A target volume per atom among crystals of space group Pmm2

This search looks for a crystal with a volume per atom of 23.21 Å³, within 0.80 Å³, among 10 crystals of space group Pmm2. The volume per atom is calculated with r2SCAN in the unnamed plane-wave code, one candidate at a time.

The table below gives the known mean atomic mass of each candidate.

| candidate | mean atomic mass (u) |
|---|---|
| Ga3InSbP3 | 67 |
| MnFe3CoNi3 | 57 |
| KLaTi2O6 | 37 |
| Ba10Al10InSb | 85 |
| AlCu6Ge | 60 |
| TiNbN2 | 42 |
| MnFe2Ni6Pt3 | 92 |
| Ba2VMnO6 | 48 |
| GaIn3Sb4 | 113 |
| MgZn2O3 | 34 |

Earlier results cover crystals of space group Pmm2. They show that a higher mean atomic mass mostly comes with a larger volume per atom. The workflow uses this to pick candidates.

1. The first candidate is MgZn2O3. Its volume per atom comes out as 11.80 Å³.
2. The value is too low. Ga3InSbP3 is calculated next, because its mean atomic mass of 67 u is higher. The result is 23.52 Å³.

This is the crystal the search was looking for. It was found after two runs.